Which biaxial strain in the (0001) plane gives Y2C (R-3m) an electron mean free path at 300 K of 4.67 nm, within 0.07 nm, is the question here, and calculations with PBEsol in the unnamed code settle it. Runs are available at -3, -2, -1 and 0 % and at no other settings.

At 0 %, the first calculation yields 4.12 nm. With the first run at the edge of the range and its value too low, every remaining candidate lies on one side. The search turns to -1 % and obtains 4.49 nm.

We continue in the same direction to -2 %, since the last step did not go far enough. It gives 4.82 nm. Neither -2 % nor -1 % brings the result within the tolerance, although the target of 4.67 nm lies between their values. The search therefore reports -2 % as the closest, with 4.82 nm, and estimates from a straight line between the two that the target lies at about -1.5 %.